## Finding the biaxial strain in the (010) plane that gives VCu3Se2S2 (Cmm2) the mean nearest-neighbour distance we want

At which biaxial strain in the (010) plane does VCu3Se2S2 (Cmm2) reach a mean nearest-neighbour distance of 2.2630 Å, within 0.0008 Å? We answer that by running r2SCAN calculations in VASP. Keep in mind that the choices are -2.4, -1.2, 0, +1.2 and +2.4 %. We can't do a run at any other setting.

First try: 0 %, which gives 2.2666 Å.

We know that stretching a crystal usually moves its atoms apart. With the current value too high, the sensible next step is -2.4 %, and that gives 2.2585 Å.

A linear estimate based on the last two runs says about -1.1 %. The nearest setting we have is -1.2 %, giving 2.2628 Å.

This result meets the target within the tolerance, and with three runs made, we're finished.

All the runs we just went through are collected below, in the order they were made.

| strain (%) | mean nearest-neighbour distance (Å) |
|---|---|
| 0 | 2.2666 |
| -2.4 | 2.2585 |
| -1.2 | 2.2628 |